# Adjusting biaxial strain in its plane to reach a target ionisation energy in Hf3TeSe5 (single layer)

A series of PBE calculations in VASP was undertaken to establish the biaxial strain in its plane at which the ionisation energy of Hf3TeSe5 (single layer) lies within 0.020 eV of 5.227 eV. Only the settings -1.2, 0, +1.2 and +2.4 % are open to calculation in the present work.

The initial run was made at 0 % and produced 5.070 eV. The value falls short of the target, but from one run it cannot be told which way to go. A second calculation at +1.2 % was carried out for this reason and yielded 5.188 eV. The last step went in the right direction but not far enough, so the next run was made further on, at +2.4 %. It gave 5.297 eV. Between the neighbouring settings +1.2 % and +2.4 % the result passes the target of 5.227 eV, yet neither setting lies within the tolerance. The nearest result is that of +1.2 %, namely 5.188 eV. Interpolating linearly, the target would be reached at roughly +1.6 %.